Finding the right net spin moment per atom among crystals of space group Pm-3n

Calculations with PBEsol in VASP 6.6.1, made one candidate at a time, are used to find which of 8 crystals of space group Pm-3n reaches a net spin moment per atom of 0.41 μB, within 0.02 μB. The density of states near the Fermi level of every candidate is known from earlier calculations and is listed here.

```
candidate  DOS within 0.2 eV of the Fermi level (states/eV per atom)
Mn3Si                                                           1.40
Mn3Ge                                                           1.42
V3Cu                                                            1.63
VSi3                                                            0.60
Ti                                                              2.45
V3Ga                                                            1.85
Fe3Si                                                           0.81
Mn3Al                                                           1.41
```

The choice is guided by what earlier results show for crystals of space group Pm-3n: those with a higher density of states near the Fermi level mostly have a smaller net spin moment per atom.

We start with V3Ga, which gives 0.04 μB.

To bring the value up, the next choice has a lower density of states near the Fermi level: Mn3Al, at 1.41 states/eV per atom, giving 0.15 μB.

Since the value is below the target, a crystal with a lower density of states near the Fermi level comes next. Mn3Si, whose density of states near the Fermi level is 1.40 states/eV per atom, yields 0.41 μB.

Mn3Si, at 0.41 μB, meets the target, which brings the search to an end after three runs.